We look for the biaxial strain in the (001) plane that gives Si5SnC6 (Pm) a density of 4.076 g/cm³, within 0.010 g/cm³, using PET-MAD-S 1.6 calculations in UPET. The available runs cover -1.5, -0.75, 0, +0.75 and +1.5 % and nothing in between.

At −1.5 %, the first calculation yields 4.183 g/cm³. The value so far is too high. Since stretching a crystal usually lowers its density, the next setting to try is 0 %, which gives 4.075 g/cm³. This lies close enough to the target to end the search.